The question is which of 10 films that contain scandium has a band gap of 0.6 eV, within 0.1 eV. I calculated the band gap with PBE in the unnamed code, one candidate at a time. These are the mean nearest-neighbour distance values from earlier calculations, one per candidate:

```
candidate        crystal structure    film  mean nearest-neighbour distance (Å)
Na3ScCl6(010)               P2_1/c  10.8 Å                                 2.55
La3ScGe3(11-20)              P-6m2   7.0 Å                                 2.86
ScNbInC(10-10)              P6_3mc  11.3 Å                                 2.40
Sc3GaN4(100)                I4/mmm  11.2 Å                                 2.17
Sc2TaNbO8(010)                Cmmm   3.5 Å                                 2.02
ScInO3(11-20)                  R3c   8.2 Å                                 2.06
ScAuSn(110)           half-Heusler  16.1 Å                                 2.79
ScPO4(100)                     I-4  11.4 Å                                 1.61
ScNbSi2(010)                Pmc2_1   5.2 Å                                 2.53
ScAlIn2N4(010)                  Cm   3.4 Å                                 1.92
```

What helps here is that, in earlier results for films that contain scandium, a larger mean nearest-neighbour distance has mostly come with a smaller band gap. So the mean nearest-neighbour distance can guide which one to check.

1. The first candidate is ScInO3(11-20), and its band gap comes out at 2.0 eV.
2. Since the result is above the target, I picked a crystal with a larger mean nearest-neighbour distance, ScNbSi2(010) with 2.53 Å, and got 0.0 eV.
3. Drawing a straight line through the previous two points, the target should be near a mean nearest-neighbour distance of 2.39 Å. The nearest remaining candidate is ScNbInC(10-10), at 2.40 Å, which gives 0.0 eV.
4. That's below the target. Next is Sc3GaN4(100), whose mean nearest-neighbour distance is smaller at 2.17 Å, and it gives 0.9 eV.

After four runs, I have to report that the search came up empty. The results and the search rule both point to a mean nearest-neighbour distance somewhere between 2.17 Å and 2.40 Å, and there's no untried candidate in that interval. Sc3GaN4(100)'s value of 0.9 eV was the nearest we got.